Which of 15 crystals that contain aluminium has a minimum direct gap of 3.0 eV, to within 0.1 eV? The minimum direct gap is calculated for one candidate after another with r2SCAN in GPAW. All structures come from an earlier relaxation with PBEsol. Known values of mean atomic mass for the candidates are collected below.

```
candidate  structure  mean atomic mass (u)
GaAlP2          P3m1                    40
Al2CdS4       spinel                    42
Al2SbP           R3m                    52
AlGaO3        Pmn2_1                    29
TaAlGe2O6     P4/mmm                    45
AlCuTe2        I-42d                    86
ScAlCu2O4       C2/m                    33
YAlO3           P3m1                    33
Y3Al5N8           Cm                    32
Al3GaO6           R3                    25
CdAl2O4       spinel                    33
Al2GaBN4          Pm                    24
YAl2GaN4        P3m1                    34
Al3InAs3P         Cm                    56
Al2InN3        I-4m2                    35
```

For crystals that contain aluminium, earlier results indicate that minimum direct gap mostly falls where mean atomic mass is higher. The search uses this to pick candidates. Starting with Al2InN3, the calculation gives 2.2 eV. Too low. Next is Al3GaO6, whose mean atomic mass of 25 u is lower, with a result of 5.7 eV. Too high. Next is ScAlCu2O4, whose mean atomic mass of 33 u is higher, with a result of 2.4 eV. From the last two results, a straight line points to a mean atomic mass of about 32 u. Closest to that is Y3Al5N8, with 32 u, which gives 3.0 eV. That matches 3.0 eV closely enough, so the search stops after four runs.